Which of 17 crystals of three elements has a band gap of 3.86 eV, within 0.20 eV? To answer this, the band gap is computed for each candidate in turn, with HSE06 in VASP. The structures used here had been relaxed previously with a separate method, PBEsol.

For each candidate, the mean atomic mass is known in advance. The values are:

| candidate | structure | mean atomic mass (u) |
|---|---|---|
| HfPtSi | Pnma | 134 |
| ZrNF | P-43m | 41 |
| Ta2ZnO6 | P4_2/mnm | 58 |
| WSnO5 | Pm | 55 |
| Sc4AlN5 | Immm | 28 |
| HfAlAu | half-Heusler | 134 |
| CdHg2Se3 | P3m1 | 125 |
| MgSiSe3 | R3c | 58 |
| YNiSb | half-Heusler | 90 |
| KPbSb | P4/nmm | 123 |
| SiP2O7 | P2_1/c | 20 |
| Al4InSb5 | R3m | 83 |
| AgBiTe2 | R3m | 143 |
| NaLi5Bi2 | P3m1 | 59 |
| Al6As5P | P3m1 | 47 |
| TaNbSe8 | P422 | 91 |
| TiGeO4 | P-6m2 | 31 |

Among crystals of three elements, earlier calculations indicate that those with a higher mean atomic mass generally have a smaller band gap, and the selection was made on this basis.

MgSiSe3 is calculated first and gives 0.93 eV. This result is too low, so a crystal with a lower mean atomic mass is taken next: SiP2O7, with 20 u. It gives 7.33 eV. A linear estimate from the last two results places the target near a mean atomic mass of 41 u. The closest remaining candidate is ZrNF (41 u), which gives 3.75 eV. This crystal is therefore the one sought.